Using optB88-vdW in CP2K, we look for the pressure at which the minimum direct gap of KF (rock salt) equals 7.191 eV to within 0.060 eV. Keep in mind that calculations are available only at 0, 4, 8 and 12 GPa, so the answer has to be one of these settings.

The first run, at 0 GPa, gives 6.265 eV. A value that is too low at an extreme setting leaves only one direction open. Accordingly, 4 GPa was examined next, and it gave 6.778 eV. A linear estimate from the last two points puts the target near 7.2 GPa. We take the closest setting, 8 GPa, and obtain 7.173 eV. The result lies within the tolerance, and we are done.